### Screening crystals that contain praseodymium for a given volume per atom

This section searches 12 crystals that contain praseodymium for a crystal with a volume per atom of 28.8 Å³, allowing a deviation of 0.5 Å³. Calculations with PBE in VASP are carried out for one candidate after another. For all candidates, the mean atomic mass is available in advance, as shown below.

| candidate | structure | mean atomic mass (u) |
|---|---|---|
| PrCd4Co | Pmma | 108.25 |
| BaLiPrTeO6 | F-43m | 50.88 |
| PrEr4Al12Ni3 | R-3m | 65.49 |
| Pr3GaCo3 | Cmcm | 95.61 |
| PrCr9Cd2 | R-3m | 69.47 |
| PrGa2NiPt | P2_1/c | 106.83 |
| Pr4CdNi | F-43m | 122.46 |
| PrTb2Ni3 | Pnma | 105.81 |
| PrCoB4 | Pbam | 40.51 |
| Pr2TiAlO6 | R-3 | 45.27 |
| PrFe3Ni | Pnma | 73.43 |
| PrFe4B4 | P4_2/n | 45.28 |

Earlier results for crystals that contain praseodymium indicate that the mean atomic mass and the volume per atom mostly rise together. Candidates with a higher mean atomic mass are therefore expected to have a larger volume per atom.

The search begins with Pr2TiAlO6, and the calculation gives 11.5 Å³. The result lies below the target, so the search turns to Pr4CdNi, whose mean atomic mass of 122.46 u is higher. Its calculated value is 28.9 Å³. This is close enough to the target of 28.8 Å³, and the search among the crystals ends here.